Finding the strain along [100] under uniaxial stress at which Pd4Si3Ge (Pm) reaches a set volume per atom

At which strain along [100] under uniaxial stress does the volume per atom of Pd4Si3Ge (Pm) reach 15.49 Å³, within 0.01 Å³? We answer this with PBE calculations in VASP. Only the settings -1, 0, +1 and +2 % are available, so the search is limited to these values.

At 0 %, the first result is 15.44 Å³. The value so far is too low. Since stretching a crystal usually gives it more volume, we move to +2 %, which gives 15.49 Å³. The value lies within the tolerance of the target, so no further runs are needed.